Aim: find the biaxial strain in the (0001) plane at which Nb3SnPb2O9 (P-3m1) has a strain normal to the plane of -1.07 %, within 0.20 %, using PET-OMAD-S in UPET. Settings are limited to -1.6, -0.8, +0.8 and +1.6 %.

First run at -0.8 %: 1.17 %. Because a crystal that is stretched in a plane usually gets thinner across it, a value that is too high points to +1.6 % as the next setting. It gives -2.27 %. A straight line through the two latest runs hits the target at about +0.76 %. At +0.8 %, the nearest available setting, the result is -1.12 %. The target, -1.07 %, is reached within tolerance, so the search ends here after three runs.

The runs described above are listed below in the order they were made.

```
strain (%)  normal strain (%)
-0.8                     1.17
1.6                     -2.27
0.8                     -1.12
```